The aim here is to find the pressure at which Ge7Pb (P3m1) has a mean nearest-neighbour distance of 2.5045 Å, to within 0.0020 Å. The runs were done with GFN1-xTB in tblite. Bear in mind that we can only look at 0, 1, 2, 3 and 4 GPa, since those are the settings for which runs can be done here.

The first run, at 0 GPa, gives 2.5266 Å. The value so far is too high. Since pressure usually brings the atoms closer together, the next setting to try is 1 GPa, which gives 2.5151 Å. A straight-line estimate through the last two runs lands at about 1.9 GPa. Since 2 GPa is the nearest available setting, that was run next, giving 2.5048 Å. That meets the target within the tolerance, which ends the search after three runs.

Each run discussed above appears in the table below, in the order it was performed.

```
pressure (GPa)  mean nearest-neighbour distance (Å)
0                                            2.5266
1                                            2.5151
2                                            2.5048
```